## A target c-axis Drude plasma energy among crystals of space group P-6m2

We look for a c-axis Drude plasma energy of 0.21 eV, within 0.03 eV, among 9 crystals of space group P-6m2. The candidates are calculated one after the other with PBE+D3(BJ), run in VASP 6.6.1.

The volume per atom of each candidate has been calculated before. These results are collected below.

| candidate | volume per atom (Å³) |
|---|---|
| WSnSe2S2 | 20.74 |
| NbMoSe4 | 20.39 |
| ReSnSe4 | 22.27 |
| TaWSe4 | 20.60 |
| TaWSe2S2 | 19.27 |
| MoSnSe4 | 22.17 |
| WSnSe4 | 22.33 |
| TaSnSe4 | 22.76 |
| TaMoSe4 | 20.33 |

In earlier results for crystals of space group P-6m2, crystals with a larger volume per atom mostly show a higher c-axis Drude plasma energy. The choice of candidate follows this trend.

The first candidate is WSnSe4, which gives 0.80 eV. That is too high, so next we pick a crystal with a smaller volume per atom: WSnSe2S2, at 20.74 Å³. It gives 0.22 eV. This crystal meets the target of 0.21 eV. The search took two runs.